### Which thickness of a film with (110) faces gives MgO (rock salt) the wanted minimum direct gap

This search sought the thickness of a film with (110) faces giving MgO (rock salt) a minimum direct gap of 2.191 eV, within 0.007 eV. All runs used WC with FLEUR. The calculations used structures relaxed beforehand with PBE. Runs were possible only at 4.5, 10.5, 16.5 and 22.5 Å.

A first calculation at 22.5 Å returned 2.205 eV.
An initial value above the target, obtained at the limit of the range, left settings on only one side to try. Next was 16.5 Å: 2.187 eV.
The result fell inside the tolerance, so no further runs were made. The search took two runs.